This section searches 11 crystals that contain silver for a basal-plane phonon-limited resistivity at 300 K of 18 μΩ cm, within 1 μΩ cm. Calculations are done individually with the unnamed code, using PBEsol. Values of Drude plasma energy for each candidate, from earlier calculations, are listed below.

| candidate | structure | Drude plasma energy (eV) |
|---|---|---|
| YAg2B2C | I4/mmm | 4.96 |
| NiAgIr2 | P4/mmm | 6.75 |
| SrCuAgGe2 | I-4m2 | 5.69 |
| TiAl2Ag | P-6m2 | 3.74 |
| TiAlAg2 | P4mm | 4.74 |
| ScAg2 | I4/mmm | 4.39 |
| AgPt | R-3m | 7.00 |
| Ga2Cu3Ag | P3m1 | 8.14 |
| TiCuAg | P3m1 | 4.81 |
| InAg2Au | P-3m1 | 8.01 |
| CuAgSn2 | P-3m1 | 7.47 |

Earlier results for crystals that contain silver show that those with a higher Drude plasma energy mostly have a lower basal-plane phonon-limited resistivity at 300 K. This guides the choice of candidates.

For NiAgIr2, the first candidate, the calculated basal-plane phonon-limited resistivity at 300 K is 13 μΩ cm. The result falls short of the target. The next candidate has a lower Drude plasma energy: SrCuAgGe2 (5.69 eV), which gives 15 μΩ cm. From a straight line through the two most recent results, the target lies at a Drude plasma energy of about 4.10 eV. The next run is therefore ScAg2 (Drude plasma energy 4.39 eV), giving 9 μΩ cm. The result for ScAg2 does not follow the trend in Drude plasma energy. The search is continued with this in mind. Since the value is below the target, TiAl2Ag is chosen next for its lower Drude plasma energy of 3.74 eV. It yields 18 μΩ cm. With this result the target of 18 μΩ cm is met. This is the crystal sought.